Target: mean nearest-neighbour distance of Ti2MnNiO6 (R3) equal to 1.889 Å ± 0.001 Å, varying the biaxial strain in the (10-10) plane. Method: r2SCAN, run in the unnamed code. The set of permitted settings is restricted to -3, -2, -1 and 0 %.

Starting at 0 %, the result is 1.900 Å.

Present result: too high. Relevant relation: stretching a crystal usually moves its atoms apart. Next setting: -1 %. Result at -1 %: 1.895 Å.

The linear estimate based on the last two runs is -2.2 %. At -2 %, the nearest setting available, the result is 1.890 Å.

The tolerance is met, and no further runs are needed. The search took three runs.